Here the goal is a density of 5.24 g/cm³ for Co3NiRuSi10 (Cm), to within 0.01 g/cm³, by adjusting the pressure. I did the calculations with r2SCAN in the unnamed plane-wave code. For this I'm restricted to runs at 0, 4, 8 and 12 GPa.

At 8 GPa the first calculation gives 5.45 g/cm³. So far the value is too high. We know that pressure raises the density, so the next setting I tried was 4 GPa. It gave 5.35 g/cm³. A straight line through the last two runs reaches the target at about -0.4 GPa. The nearest setting I can use is 0 GPa, which gives 5.24 g/cm³. This is close enough to 5.24 g/cm³, so no further runs were needed.